This section determines the biaxial strain in the (0001) plane for which MoS2 (P6_3/mmc) has a strain normal to the plane of -0.76 %, with a tolerance of 0.08 %. The calculations were done with CP2K at the LDA level. Permitted settings for the runs: -2, -1, +1 and +2 %.

A first calculation at +1 % yields -0.40 %.

So far the value is too high. It is known that a crystal that is stretched in a plane usually gets thinner across it. The next setting is therefore +2 %, which gives -0.79 %. This is within the tolerance, and the search ends.